Search among 14 crystals that contain lanthanum for a formation energy of -2.813 eV/atom within 0.100 eV/atom, calculating one candidate at a time with PBEsol in VASP. Earlier calculations give the volume per atom of each candidate:

```
candidate,structure,volume per atom (Å³)
LiLaZn4Ge4,P4mm,18.81
LaGdO3,P3m1,14.92
NaLaAu4O8,I-4,13.39
La2GaPd2As,Imm2,22.33
LaP,rock salt,26.68
LaYSc2O6,P-3m1,14.04
KLaSn2S6,P4/mmm,24.48
LaGeNO2,Pmma,11.37
La2Ti3PdO10,I-4m2,11.95
LaAl3Pd2,P6/mmm,18.21
NaLaNi4Si2,P-6m2,16.97
LaLuMgGe2,Cmmm,22.82
LaScAlN3,P3m1,12.21
LaInRh2Sn,I4mm,21.62
```

Earlier results for crystals that contain lanthanum show that those with a larger volume per atom mostly have a higher formation energy. This guides the choice. Beginning with LaGdO3, the result is -3.529 eV/atom. The result is too low, so LiLaZn4Ge4 follows, its volume per atom larger at 18.81 Å³. Result -0.286 eV/atom. By a straight line through the last two points, the target lies near 15.78 Å³ in volume per atom. NaLaNi4Si2 (16.97 Å³) is nearest and gives -0.430 eV/atom. The search stops here. Judging by the results so far and the rule that guided the search, the wanted crystal has a volume per atom between 14.92 Å³ and 16.97 Å³. None of the candidates not yet tried is in that range. The closest so far is LaGdO3, with -3.529 eV/atom.